At which shear strain between [001] and [110] does the mean nearest-neighbour distance of Cs2LiLaCl6 (Fm-3m) come to 2.8162 Å, within 0.0005 Å? Calculations with vdW-DF-cx, carried out in SIESTA 5.4.2, are used to answer this. The settings for which runs can be made are limited to 0, +0.75, +1.5 and +2.25 %. Values between or beyond these cannot be calculated.

A first run is made at 0 %. It gives 2.8233 Å. The first run, at the extreme setting, gave a value that was too high, which leaves only one direction open. The run at +1.5 % comes next and yields 2.8178 Å. A linear estimate from the last two results places the target at about +1.94 %. The closest setting available, +2.25 %, gives 2.8152 Å. Neither +1.5 % nor +2.25 % gives a result within the tolerance, although the target of 2.8162 Å lies between them and they are neighbours among the available settings. The nearer one is +2.25 %, with 2.8152 Å. By linear interpolation, the target would be reached at about +1.96 %.